The aim is the pressure at which the density of Sn3N4 (Fd-3m) comes to 7.729 g/cm³, within 0.020 g/cm³. The runs use r2SCAN in VASP 6.6.1. Calculations are available only at 0, 3, 6, 9 and 12 GPa.

At 0 GPa, the first run yields 7.396 g/cm³. The value so far is too low. Since pressure raises the density, the next run uses 3 GPa, which gives 7.511 g/cm³. A straight line through the two latest results meets the target near 8.7 GPa, so the next run uses 9 GPa and gives 7.724 g/cm³. This is within the tolerance, so the search ends.